Finding the thickness of a film with (001) faces that gives LaYO3 (C2/m) a target band gap

We look for the thickness of a film with (001) faces at which LaYO3 (C2/m) has a band gap of 3.593 eV, within 0.005 eV, and run LDA calculations in the unnamed plane-wave code to find it. A run is possible at 5.7, 11.4, 17.2 and 22.9 Å, and at no setting in between or beyond.

Starting at 11.4 Å, the calculation gives 3.525 eV.

Since the value is too low and one run gives no direction, the next run goes to 5.7 Å. It returns 3.331 eV.

The last step goes the wrong way, so the next run moves to the other side, at 22.9 Å. It gives 3.590 eV.

The target, 3.593 eV, is reached within the tolerance, and the search stops.